For Zn2TeS (R3m), the aim is a lattice parameter c of 19.459 Å, within 0.020 Å, by adjusting the share of Zn replaced by Ga. Each run is calculated with PBEsol in Quantum ESPRESSO. Runs could be performed at 0, 7.14, 12.5 and 25 % and at no other settings.

At 12.5 %, the first run yields 19.700 Å. The value is too high, but one run cannot show the direction. A second run at 7.14 % gives 19.780 Å.

A straight line through the last two runs reaches the target at about 28.6 %. The nearest available setting, 25 %, gives 19.449 Å. This lies within the tolerance, and the search ends after three runs.